At what pressure does the volume per atom of BiSbTe3 (Cm) reach 30.8 Å³, within 0.1 Å³? Calculations with PBE+D3(BJ) in VASP 6.6.1 were used to find out. Bear in mind that we can only look at 0, 1, 2 and 3 GPa, since those are the settings for which runs can be done here.

The search begins at 3 GPa, which gives 29.5 Å³. The value so far is too low. Since pressure lowers the volume per atom, the next setting to try is 2 GPa, which gives 30.1 Å³.

A straight-line estimate through the last two runs lands at about 0.8 GPa. Since 1 GPa is the nearest available setting, that was run next, giving 30.8 Å³. That meets the target within the tolerance, which ends the search after three runs.